In this exercise, we search 8 crystals that contain scandium for one with an effective hole mass of 0.488 mₑ, to within 0.030 mₑ. Each candidate is calculated separately with optB88-vdW in CP2K 2026.2. The structures used here come from an earlier relaxation with PBEsol. For each candidate, the band gap is known from earlier calculations, as shown in the table.

```json
[
  {"candidate": "YScGa2N4 (R3m)", "band gap (eV)": 0.74},
  {"candidate": "Sc5GaN6 (P2/m)", "band gap (eV)": 0.34},
  {"candidate": "Sc5InN6 (P2/m)", "band gap (eV)": 0.55},
  {"candidate": "SrSc2HfO6 (Imm2)", "band gap (eV)": 3.90},
  {"candidate": "Sc2AlN3 (I4/mmm)", "band gap (eV)": 0.30},
  {"candidate": "ScInN2 (P-4m2)", "band gap (eV)": 1.31},
  {"candidate": "Sc3Al2BN6 (Cm)", "band gap (eV)": 2.25},
  {"candidate": "YSc2InN4 (R-3m)", "band gap (eV)": 0.75}
]
```

For crystals that contain scandium, a larger band gap mostly goes with a larger effective hole mass, according to earlier results. This helps us decide which candidate to try.

1. The first candidate is ScInN2, and its effective hole mass comes out as 1.097 mₑ.
2. The result is above the target. We therefore pick a crystal with a smaller band gap, Sc2AlN3 (0.30 eV), and get 0.347 mₑ.
3. Drawing a straight line through the last two points, we expect the target at a band gap of about 0.49 eV. We pick Sc5InN6, whose band gap of 0.55 eV is nearest, and get 0.452 mₑ.
4. A linear estimate gives a band gap of about 0.64 eV for the target. The nearest remaining candidate is YScGa2N4 (0.74 eV), which gives 0.525 mₑ.

This is where the search stops without a match. Going by the results so far and the rule we used to pick candidates, the crystal we want should have a band gap between 0.55 eV and 0.74 eV. None of the untried candidates falls in that window. The closest we got was Sc5InN6, with 0.452 mₑ.